# Maximum zone-centre phonon frequency without LO shift of SiGe (P3m1) as a function of biaxial strain in the (0001) plane

Sought here is the biaxial strain in the (0001) plane at which SiGe (P3m1) attains a maximum zone-centre phonon frequency without LO shift of 460 cm⁻¹, within 1 cm⁻¹, as calculated with PBEsol in GPAW 26.7.0. Only the following settings are available for the runs: 0, +1, +2 and +3 %.

The first run, at 0 %, gives 477 cm⁻¹.

A value that is too high, from a first run at an extreme setting, leaves settings on one side only. Next in line was +2 %, which gave 468 cm⁻¹.

Drawing a straight line through the last two results puts the target near +3.8 %, so the next run is at +3 %. It gives 460 cm⁻¹.

With this, the search is complete after three runs.